Target: an in-plane stress of 1.082 GPa for Ga6Sb5As (Cm), within 0.100 GPa. I vary the biaxial strain in the (001) plane and calculate with PET-MAD-S 1.6, using UPET. Only -1, -0.5, +0.5 and +1 % can be computed, so I stay with those.

The first run, at -1 %, gives -1.158 GPa. Current result: too low. Because more stretching needs more tensile stress, the next setting is -0.5 %. It gives -0.570 GPa. A linear estimate gives about +0.90 %. I take +1 %, the nearest setting, and get 1.077 GPa. That is within the tolerance, so I stop here.